Target: a band gap of 5.18 eV for BN (single layer), within 0.09 eV. The setting varied is share of B replaced by Al, and each run uses rSCAN in GPAW 26.7.0. The geometries used were relaxed with LDA in advance. The choice of setting is confined to 0, 25, 50, 75 and 100 %.

First run: 3.77 eV at 50 %. The value is too low. With only one run the direction is unknown, so a second run follows at 100 %, giving 3.42 eV. That moved away from the target. Going the other way, to 25 %, gives 4.60 eV. The last step went the right way but not far enough, so the next run is at 0 %. It gives 5.21 eV. That meets the target of 5.18 eV within the tolerance, and the search stops after four runs. By interpolation between the runs, the setting for exactly 5.18 eV is about 1.2 %.